# Matching a target minimum optical phonon frequency across crystals that contain gallium

Among 16 crystals that contain gallium, we look for one with a minimum optical phonon frequency of 84.02 cm⁻¹ within 6.00 cm⁻¹. PBE calculations in GPAW handle one candidate after the other. The table below shows the volume per atom of each candidate, as found in earlier calculations.

| candidate | structure | volume per atom (Å³) |
|---|---|---|
| Ga2AsP | P-4m2 | 22.6 |
| TaGa3 | I4/mmm | 16.2 |
| TiGa3 | I4/mmm | 16.0 |
| GaFe3 | Cu3Au type | 12.3 |
| GaAlN2 | P3m1 | 11.4 |
| Ga2BiAs | P-4m2 | 28.4 |
| GaCuSe2 | I-42d | 22.8 |
| GaIn2As3 | I-4m2 | 27.5 |
| Zn2GaNi3 | P4/mmm | 12.2 |
| GaB2P3 | P3m1 | 14.7 |
| AlGa4As5 | Cm | 23.9 |
| AlGaBi2 | P-4m2 | 33.3 |
| Ga2Pd | I4/mcm | 16.9 |
| GaInSb2 | P-4m2 | 33.0 |
| GaCuAsCl | Cc | 24.4 |
| BaMgGa4 | Pmmm | 25.4 |

For crystals that contain gallium, earlier results link a larger volume per atom to a lower minimum optical phonon frequency in most cases, and the choice of the next candidate follows this trend. The search begins with GaInSb2, which gives 43.93 cm⁻¹. The result falls short of the target. We pick GaIn2As3, with a smaller volume per atom of 27.5 Å³, and obtain 49.81 cm⁻¹. Too low, so we choose Ga2AsP, whose volume per atom is smaller at 22.6 Å³. Its result is 85.33 cm⁻¹. With this result inside the tolerance, the search is complete.